The aim was to find, among 14 crystals of four elements, a crystal whose minimum direct gap is 5.106 eV to within 0.300 eV. Each candidate was calculated separately using G0W0@PBE in VASP. The geometries used here come from an earlier relaxation with PBEsol. Each candidate's mean atomic mass, which was available beforehand, is given below.

| candidate | structure | mean atomic mass (u) |
|---|---|---|
| Na2YSe2F | Cmmm | 52.0 |
| AlGaIn2Te6 | P1 | 109.2 |
| Sc2ZnSnO6 | P-6m2 | 37.0 |
| CsGeI2Br | P4/mmm | 107.8 |
| HfGeSn2N4 | Cm | 68.1 |
| Al4SbAs2P | I-4 | 51.3 |
| AlTlAsP | P3m1 | 84.3 |
| Mg2ZnHg3O6 | C2/m | 67.6 |
| AlGaB2N4 | P3m1 | 21.8 |
| Cs2NaYCl6 | Fm-3m | 59.0 |
| LiCNO | R3m | 12.2 |
| ScAl2InSe6 | R3 | 68.8 |
| Sc2GaBN4 | P3m1 | 28.3 |
| ScZnGaO4 | R3m | 34.9 |

For crystals of four elements, previous results indicate that the mean atomic mass and the minimum direct gap tend to move in opposite directions: where the mean atomic mass is higher, the minimum direct gap is mostly smaller. This informs the order of candidates.

For the first candidate, ScZnGaO4, the minimum direct gap comes out as 4.245 eV. Since the result is below the target, I chose a crystal with a lower mean atomic mass, namely Sc2GaBN4 (28.3 u), which gave 3.413 eV. For Sc2GaBN4, the outcome departed from the target instead of approaching it, indicating that the mean atomic mass is only a rough guide. Since the result is below the target, I chose a crystal with a lower mean atomic mass, namely LiCNO (12.2 u), which gave 7.909 eV. Draw a straight line through the last two points. It reaches the target at a mean atomic mass of roughly 22.2 u. AlGaB2N4, at 21.8 u, is the closest match left. It gives 5.290 eV. This crystal is accordingly the one that was being looked for, and no further candidates need to be examined.